For Al4CoNiPt2 (Amm2) I look for the biaxial strain in the (001) plane that brings the mean nearest-neighbour distance to 2.5094 Å within 0.0004 Å. The runs are PBEsol calculations done in the unnamed code. The available settings are limited to 0, +1.5, +3 and +4.5 %. No other settings can be run.

I start at 0 % and obtain 2.5104 Å. I began at an extreme setting, and the value came out too high. That leaves the settings on a single side, and of these I take +1.5 % next. The result is 2.5093 Å. With this value inside the tolerance, the search is complete after two runs.